We calculate the mean nearest-neighbour distance of 13 crystals that contain platinum one by one with PBEsol in the unnamed code until one lands within 0.0100 Å of 2.7604 Å.

We have the mean atomic mass for all candidates in advance, as listed here.

| candidate | structure | mean atomic mass (u) |
|---|---|---|
| PdPt3SiGe3 | Pm | 117 |
| Pt5Si3Ge2 | P4/mmm | 120 |
| PtIrSi | half-Heusler | 138 |
| MgTiPt2 | P4/mmm | 116 |
| HfPt3 | P6_3/mmc | 191 |
| ZnAgPt2 | P4/mmm | 141 |
| PtRu2 | P-62m | 132 |
| Pt5Rh3 | I4/mmm | 161 |
| Fe7Ni3Pt4 | Pm | 96 |
| PdPt3 | Cmmm | 173 |
| Zr2NiPtGe2 | P-4m2 | 97 |
| In2Pt | antifluorite | 142 |
| PtWSi | Pnma | 136 |

The choice draws on earlier results for crystals that contain platinum: where the mean atomic mass is higher, the mean nearest-neighbour distance is mostly larger as well.

The first calculation, for ZnAgPt2, returns a mean nearest-neighbour distance of 2.7491 Å. The result falls short of the target. We move to a higher mean atomic mass and take In2Pt (142 u), which yields 2.7600 Å. That result matches the target within the tolerance, and this crystal is the one the search looks for.